### Which biaxial strain in the (010) plane gives SiGe (Pmma) the wanted volume per atom

The target is a volume per atom of 22.31 Å³ for SiGe (Pmma), with a tolerance of 0.05 Å³. The setting varied is biaxial strain in the (010) plane. Each run is a MACE-MPA-0 calculation in MACE. The settings that can be computed are 0, +1, +2 and +3 %.

First run: 22.63 Å³ at +3 %. The last result was too high. The choice of the next setting follows from the fact that stretching a crystal usually gives it more volume. That setting is +2 %. It yields 22.31 Å³. That is within the allowed distance from 22.31 Å³. The search is complete.